**CsO (Immm): adjusting the pressure to match a given band gap**

We want the pressure that brings the band gap of CsO (Immm) to 1.76 eV, with a tolerance of 0.01 eV. To find it, we run calculations with PBE in GPAW at several settings. The available settings are limited to 0, 1, 2 and 4 GPa.

We start at 0 GPa. The result is 1.67 eV.

We began at one end of the range and got a value below the target. The search can only continue in one direction now. Trying 1 GPa gives 1.76 eV.

This is within the tolerance, so the search ends here.